The band gap across films with (0001) faces and the search for a target value

Among 9 films with (0001) faces, we look for a band gap of 3.49 eV, within 0.20 eV, and run r2SCAN+rVV10 in the unnamed plane-wave code on one candidate at a time.

The table below lists the mean nearest-neighbour distance of every candidate from earlier calculations.

\begin{tabular}{lrrr}
\hline
candidate & crystal structure & film & mean nearest-neighbour distance (Å) \\
\hline
Cu3Ge(0001) & P6\_3/mmc & 12.5 Å & 2.55 \\
LiNbO3(0001) & R-3 & 9.5 Å & 1.91 \\
HfNi3(0001) & R-3m & 12.7 Å & 2.52 \\
MgTiO3(0001) & R-3 & 13.9 Å & 1.89 \\
Al4CoIr2(0001) & R-3m & 13.3 Å & 2.48 \\
ZrFe6Ge4(0001) & R-3m & 13.1 Å & 2.54 \\
MgNiO3(0001) & R-3 & 4.5 Å & 1.86 \\
Y2O3(0001) & R-3c & 5.1 Å & 2.10 \\
Co3Si(0001) & P6\_3/mmc & 7.8 Å & 2.38 \\
\hline
\end{tabular}

The search draws on earlier results for films with (0001) faces, in which the band gap is mostly smaller where the mean nearest-neighbour distance is larger. For Cu3Ge(0001), the first candidate, we obtain a band gap of 0.00 eV. Too low. The next candidate, Y2O3(0001), has a smaller mean nearest-neighbour distance (2.10 Å) and yields 2.55 eV. A linear estimate from the last two results suggests a mean nearest-neighbour distance of about 1.93 Å. Among those left, LiNbO3(0001) is nearest, at 1.91 Å. Its result is 4.50 eV. After three runs, the search ends without a match. The results so far and the search rule place the mean nearest-neighbour distance of the wanted crystal between 1.91 Å and 2.10 Å, yet none of the untried candidates falls in that range. The closest result belongs to Y2O3(0001), at 2.55 eV.